Which of 13 crystals that contain calcium has a maximum zone-centre phonon frequency without LO shift of 260.23 cm⁻¹, within 10.00 cm⁻¹? The maximum zone-centre phonon frequency without LO shift is calculated for one candidate at a time with PBEsol in GPAW.

The table lists the mean nearest-neighbour distance of every candidate, taken from earlier calculations.

```
candidate     structure  mean nearest-neighbour distance (Å)
K2Ca2BrCl5         Cmmm                                2.799
CaTe          rock salt                                3.149
CaPb2SbP           P3m1                                2.887
CaLi3GaTe4        P-43m                                2.730
SrCaF4           P4/mmm                                2.399
CaLiAs            P-6m2                                2.698
CaPd2       cubic Laves                                2.848
CaCl2          fluorite                                2.868
CaLiSn2           F-43m                                3.205
Ca2AsBr            R-3m                                2.947
CaAlSbO          P6_3mc                                2.147
Ca2Si              Pnma                                3.003
CaClF            P4/nmm                                2.535
```

The choice of candidate follows a pattern seen earlier for crystals that contain calcium. Where the mean nearest-neighbour distance is larger, the maximum zone-centre phonon frequency without LO shift is mostly lower. The calculation for CaTe, the first candidate, gives 162.56 cm⁻¹. To raise the result, we choose Ca2AsBr, whose mean nearest-neighbour distance of 2.947 Å is smaller. The calculation gives 234.92 cm⁻¹. A straight line through the last two results puts the target at a mean nearest-neighbour distance of about 2.876 Å. Of the remaining candidates, CaCl2 comes nearest, with 2.868 Å, and it gives 195.28 cm⁻¹. The result for CaCl2 moved away from the target, against the rule of thumb. So the mean nearest-neighbour distance is not all that counts, and the search continues. Since the value falls short of the target, CaLi3GaTe4 follows, with a smaller mean nearest-neighbour distance of 2.730 Å. It yields 391.06 cm⁻¹. Based on a straight line through the last two values, the target lies at a mean nearest-neighbour distance of approximately 2.822 Å. The closest candidate not yet calculated is K2Ca2BrCl5, at 2.799 Å, and its result is 284.65 cm⁻¹. The last two results, joined by a straight line, reach the target at a mean nearest-neighbour distance of about 2.815 Å. Next comes CaPd2, the closest left at 2.848 Å, which gives 261.22 cm⁻¹. That settles the search: this crystal is the one wanted.